Setting the mean nearest-neighbour distance of TiNbGe4 (F222) by adjusting the pressure

Which pressure brings the mean nearest-neighbour distance of TiNbGe4 (F222) to 2.540 Å, within 0.004 Å? PBEsol calculations in GPAW give the answer. Calculations can be done at 0, 5, 10 and 20 GPa and at no other settings.

Starting at 0 GPa gives 2.622 Å. The value so far is too high. Since pressure usually brings the atoms closer together, the next run uses 5 GPa, which gives 2.598 Å. A straight line through the last two runs reaches the target at about 17.1 GPa. The nearest available setting, 20 GPa, gives 2.542 Å. The result is within tolerance, which ends the search after three runs.